The goal is a volume per atom of 14.96 Å³ for GaIn3N4 (Cm), with a tolerance of 0.04 Å³, and the setting we vary is the biaxial strain in the (100) plane. Each run is a SevenNet-l3i5+D3(BJ) calculation in SevenNet 0.13.0. The set of possible runs is limited to -2.4, -1.2, 0, +1.2 and +2.4 %.

Starting at 0 %, the result is 14.64 Å³. The current value is too low. It is known that stretching a crystal usually gives it more volume. Following that, the next setting is +1.2 %, with a result of 14.86 Å³. We're closer but still short of the target, so we go on to +2.4 %. That gives 15.08 Å³. The search ends without a match. Settings +1.2 % and +2.4 % are neighbours, and the target of 14.96 Å³ lies between their results, but neither result is within the tolerance. The closer of the two is +1.2 %, at 14.86 Å³. Drawing a straight line between the two results, the target would be reached at about +1.7 %.